Finding the share of Se replaced by S that gives ThSeO (P4/nmm) a chosen density

For ThSeO (P4/nmm), the task is to find the share of Se replaced by S at which the density equals 9.24 g/cm³ to within 0.04 g/cm³. The runs below are r2SCAN calculations done in the unnamed code. The set of allowed settings is limited to 0, 25, 50, 75 and 100 %.

We start at 100 %. This gives 8.68 g/cm³. The first run was made at an extreme setting, and the result was below the target. This leaves settings on one side only. We therefore try 75 % next and obtain 8.87 g/cm³. If we draw a straight line through the last two results, it meets the target at roughly 26 %. We use the closest setting, 25 %, and obtain 9.23 g/cm³. This is within the tolerance, so the search ends after three runs.